## Band gap among crystals that contain silicon

We look for a band gap of 1.071 eV, within 0.200 eV, among 13 crystals that contain silicon. Each candidate gets its own vdW-DF calculation in SIESTA 5.4.2. The table lists the mean atomic mass of each candidate, which is already known:

<table>
<tr><th>candidate</th><th>structure</th><th>mean atomic mass (u)</th></tr>
<tr><td>NbSi2C3</td><td>P3m1</td><td>30.85</td></tr>
<tr><td>MoSi2C3</td><td>P3m1</td><td>31.36</td></tr>
<tr><td>Si3N4</td><td>I-43d</td><td>20.04</td></tr>
<tr><td>CaSi2</td><td>R-3m</td><td>32.08</td></tr>
<tr><td>SiO2</td><td>P3_221</td><td>20.03</td></tr>
<tr><td>Si3N4</td><td>P6_3/m</td><td>20.04</td></tr>
<tr><td>HfSi2</td><td>Cmcm</td><td>78.22</td></tr>
<tr><td>ZrSiS</td><td>P4/nmm</td><td>50.46</td></tr>
<tr><td>Si2SnO6</td><td>C2</td><td>30.10</td></tr>
<tr><td>SiC3</td><td>Imm2</td><td>16.03</td></tr>
<tr><td>ZrSi2</td><td>Cmcm</td><td>49.13</td></tr>
<tr><td>TiSiO4</td><td>Cmmm</td><td>23.32</td></tr>
<tr><td>Mg2Si</td><td>antifluorite</td><td>25.56</td></tr>
</table>

For crystals that contain silicon, mean atomic mass and band gap mostly move in opposite directions in earlier results. A higher mean atomic mass thus points to a smaller band gap. This rule is limited to crystals that contain silicon.

We start with HfSi2, which gives 0.000 eV. The result is below the target, so we pick a crystal with a lower mean atomic mass. This is ZrSiS, with 50.46 u. It yields 0.000 eV. Too low. Next comes ZrSi2, whose mean atomic mass is lower at 49.13 u. Its result is 0.000 eV. Since the result is too low, the next choice is CaSi2, with a lower mean atomic mass of 32.08 u. The calculation gives 0.000 eV. This is too low. The next candidate should have a lower mean atomic mass. TiSiO4, at 23.32 u, gives 1.091 eV. Its result meets the target of 1.071 eV. This crystal is the answer.